The electron affinity of CdTe (zinc blende) depends on the thickness of a film with (110) faces. The aim is a value of 3.971 eV, within 0.030 eV. The runs use PBEsol+D3(BJ) in SIESTA. Atomic positions and cells were relaxed beforehand with PBE. Calculations are available only at 4.7, 7, 9.4 and 11.7 Å.

The starting point is 7 Å. There the value is 3.713 eV. This value is too low. One run does not show which way to go. A second run is therefore made at 9.4 Å. It gives 3.853 eV. Further in the same direction lies 11.7 Å. The run there gives 3.966 eV. This is within the tolerance. The search ends here.

The table below lists all runs described above, in the order in which they were made.

```
thickness (Å)  electron affinity (eV)
7                               3.713
9.4                             3.853
11.7                            3.966
```